# Setting the mean nearest-neighbour distance of HfPtSe4 (P2/m) by varying the biaxial strain in the (100) plane

Calculations with PBE+D3(BJ) in VASP 6.6.1 are used to find the biaxial strain in the (100) plane at which the mean nearest-neighbour distance of HfPtSe4 (P2/m) equals 2.576 Å within 0.001 Å. The choice is limited to -3, -1.5, 0, +1.5 and +3 %, since calculations are possible at these settings and at no others.

First, 0 %: the run gives 2.574 Å. It is known that stretching a crystal usually moves its atoms apart. Because the current value is too low, the next run used +3 % and obtained 2.587 Å. The results at 0 % and +3 % bracket the target. A run at +1.5 % gives 2.580 Å. No available setting meets the tolerance. The target of 2.576 Å falls between the results of the adjacent settings 0 % and +1.5 %, with 0 % the closer at 2.574 Å. By linear interpolation the target would be reached at about +0.5 %.

All runs are collected in the following table in the order they were carried out.

```
strain (%)  mean nearest-neighbour distance (Å)
0                                         2.574
3                                         2.587
1.5                                       2.580
```